The goal was to identify which of 9 crystals of space group P-42m has a longitudinal speed of sound of 4.94 km/s to within 0.10 km/s. For this purpose, the longitudinal speed of sound was calculated with PET-OMat-S in UPET, one candidate after another. The mean atomic mass of each candidate is already known and is listed in the following table.

```
candidate   mean atomic mass (u)
Ga4SbAs2P                   72.7
In4SbAs2P                   95.2
In4SbAsP2                   89.7
B4SbAs2P                    43.2
Ga2NiTe4                   101.2
Al4SbAs2P                   51.3
MgZn2CdSe4                  72.9
GeSnC6                      32.9
AlIn7P8                     67.4
```

Earlier results for crystals of space group P-42m link a higher mean atomic mass to a lower longitudinal speed of sound in most cases, and this tendency served as a guide in choosing among them.

The initial calculation, for Ga2NiTe4, gives 2.85 km/s.

As the value lies below the target, the search continued with MgZn2CdSe4, which has a lower mean atomic mass of 72.9 u and gives 4.09 km/s.

A straight line through the last two results puts the target at a mean atomic mass of about 53.5 u. Of the candidates left, Al4SbAs2P comes nearest, with 51.3 u. It gives 5.68 km/s.

Going by a linear estimate through the last two results, the target lies at a mean atomic mass near 61.4 u. Among the remaining crystals, AlIn7P8 is closest with 67.4 u, and it gives 4.91 km/s.

This candidate is accordingly the crystal in question, which brought the search to an end.